At what biaxial strain in the (001) plane does K2NaCl3 (I4/mmm) attain an effective hole mass of 1.905 mₑ, to within 0.010 mₑ? Calculations with PBE in GPAW are used to answer this. Within this study, a crystal can be evaluated at -3, -2, -1 and 0 % only.

The search begins at 0 %, where the result is 1.966 mₑ. The initial calculation was made at an extreme setting and produced a value above the target. This leaves only settings on one side, and the search proceeds to -2 %, for which the result is 1.827 mₑ. A straight line through the last two results reaches the target at about -0.9 %. The nearest available setting, -1 %, gives 1.899 mₑ. This agrees with the target of 1.905 mₑ within the tolerance, and the search ends after three runs.

The complete set of runs, arranged in the order in which they were made, is given in the table below.

```
strain (%),hole mass (mₑ)
0,1.966
-2,1.827
-1,1.899
```